Among 14 crystals that contain silver, we look for a Young's modulus of 65.43 GPa within 3.00 GPa, calculating one candidate after another with PET-OMAD-S in UPET.

The table lists the volume per atom for each candidate, taken from earlier calculations.

| candidate | structure | volume per atom (Å³) |
|---|---|---|
| AlAgSe2 | I-42d | 24.073 |
| TiAlAg2 | P4mm | 16.109 |
| AgGaS2 | I-42d | 20.957 |
| Ni2AgSn | Heusler | 14.043 |
| InCuAgSn | Pm | 19.480 |
| Zn2AlAgSe4 | I-42m | 23.209 |
| Y3Mg3Ag2Hg | Amm2 | 22.821 |
| CuAg | R-3m | 14.174 |
| In4CuAg | I422 | 20.498 |
| InAg3 | Cu3Au type | 17.755 |
| LiAg | I4_1/amd | 15.511 |
| ZnAg2SnS4 | I-42m | 22.251 |
| InAgAu2 | P3m1 | 18.177 |
| Hf4ZnAl2Ga4Ag | P-1 | 16.566 |

For crystals that contain silver, earlier results link a larger volume per atom to a lower Young's modulus in most cases. Candidates are picked with this in mind.

The calculation for AgGaS2, the first candidate, yields a Young's modulus of 55.58 GPa. To raise the value, the next candidate has a smaller volume per atom. This is In4CuAg at 20.498 Å³, giving 46.14 GPa. Against the rule of thumb, In4CuAg took the value further from the target. The volume per atom alone does not decide the outcome, and we go on. Since the value is below the target, we turn to InCuAgSn, with a smaller volume per atom of 19.480 Å³. It returns 35.82 GPa. The result for InCuAgSn moved away from the target, against the rule of thumb, so the volume per atom is not all that counts. The search continues. To raise the value, the next candidate has a smaller volume per atom. This is Hf4ZnAl2Ga4Ag at 16.566 Å³, giving 185.97 GPa. From the last two results, a linear estimate points to a volume per atom of roughly 18.905 Å³. Among those left, InAgAu2 is closest with 18.177 Å³. It returns 65.31 GPa. That meets the target of 65.43 GPa within the tolerance. The search ends here, after five runs.